### The share of In replaced by Al at which GaIn3AsN3 (Amm2) has the wanted lattice parameter c

The question is which share of In replaced by Al gives GaIn3AsN3 (Amm2) a lattice parameter c of 9.74 Å, to within 0.05 Å. I answered it with PET-OMat-S calculations in UPET. Runs are only available at 0, 16.7, 66.7, 83.3 and 100 %.

First run at 100 %, result 9.57 Å. 83.3 % comes next, because the first run sat at the limit of the settings and fell short, leaving only one side. It gives 9.72 Å. That is within the tolerance, so the search stops here.